# Setting the Poisson's ratio of LiCl (rock salt) by pressure

Which pressure gives LiCl (rock salt) a Poisson's ratio of 0.257? A deviation of up to 0.004 is accepted. The Poisson's ratio is calculated with PET-OMAD-S in UPET 0.3.1. The choice of setting is limited to 0, 2.5, 5 and 7.5 GPa.

The first setting tried is 7.5 GPa. It yields 0.293. The value from the first run is too high. That run used an extreme setting, so every remaining setting lies on one side. We try 5 GPa next and get 0.259. The target is 0.257, and this result lies within the tolerance. We stop here.